Which of 11 crystals of three elements has a minimum direct gap of 0.52 eV, within 0.10 eV? The candidates are calculated one by one with optB88-vdW in SIESTA 5.4.2. The calculations were performed on structures relaxed beforehand with r2SCAN. The following table gives the mean atomic mass of every candidate, which is known in advance.

```json
[
  {"candidate": "ZrPtSn", "structure": "half-Heusler", "mean atomic mass (u)": 135.00},
  {"candidate": "NiPbO2", "structure": "Cmcm", "mean atomic mass (u)": 74.47},
  {"candidate": "HfGeO3", "structure": "cubic perovskite", "mean atomic mass (u)": 59.82},
  {"candidate": "Rb2SiF6", "structure": "Fm-3m", "mean atomic mass (u)": 34.78},
  {"candidate": "LaTaO4", "structure": "Cmc2_1", "mean atomic mass (u)": 63.98},
  {"candidate": "ScGaO3", "structure": "Pnma", "mean atomic mass (u)": 32.54},
  {"candidate": "GaSbO4", "structure": "C2/m", "mean atomic mass (u)": 42.58},
  {"candidate": "MgZn4S5", "structure": "R3m", "mean atomic mass (u)": 44.61},
  {"candidate": "Al2Si2O7", "structure": "Fd-3m", "mean atomic mass (u)": 20.19},
  {"candidate": "Al4CO4", "structure": "Cmc2_1", "mean atomic mass (u)": 20.44},
  {"candidate": "GaAlAs2", "structure": "R3m", "mean atomic mass (u)": 61.64}
]
```

Within crystals of three elements, earlier results show a smaller minimum direct gap mostly accompanying a higher mean atomic mass, which guides the selection.

The first candidate is GaSbO4, whose minimum direct gap comes out as 1.39 eV. With the value too high, HfGeO3 is chosen next for its higher mean atomic mass of 59.82 u. Its result is 1.91 eV. Against the rule of thumb, HfGeO3 lies further from the target than the previous candidate. The mean atomic mass alone therefore does not determine the result, and the search proceeds. Since the value is too high, a candidate with a higher mean atomic mass follows, namely NiPbO2 with 74.47 u. The calculation gives 0.56 eV. Having reached the target after three runs, the search ends with this crystal.